The question here is which of 13 crystals that contain nickel has a net spin moment per atom of 0.859 μB, within 0.060 μB. The net spin moment per atom is calculated for one candidate at a time with PBE in VASP. Values of the volume per atom, known from earlier calculations, are collected below for all candidates.

| candidate | volume per atom (Å³) |
|---|---|
| MnCoNiPd (Pmmm) | 12.70 |
| Cs6CdNiO2 (P-6m2) | 44.59 |
| Fe2Ni5Cu (Pmmm) | 11.28 |
| CrNi6Mo (P2_1/m) | 11.49 |
| Zr3NiSi3 (C2/m) | 16.62 |
| Fe9Ni3C5 (P-62m) | 9.13 |
| Fe2CoNi (I4/mmm) | 11.33 |
| K2Ni3SiAs4 (C222) | 20.52 |
| FeNiSb6 (C2/m) | 23.96 |
| FeNiPdPt (Cmmm) | 13.69 |
| Y4Al16Co2Ni (P4/mmm) | 17.65 |
| Ca5Ni9P7 (P-6) | 15.49 |
| La2Ni3RuSi4 (P4mm) | 16.62 |

Among crystals that contain nickel, a larger volume per atom has mostly gone with a smaller net spin moment per atom in earlier results, and the choice of candidates follows this.

For K2Ni3SiAs4, the first candidate, the net spin moment per atom comes out as 0.000 μB. With the value too low, Fe9Ni3C5 follows, having a smaller volume per atom of 9.13 Å³. It gives 0.878 μB. With this result inside the tolerance, the search among crystals ends after two runs.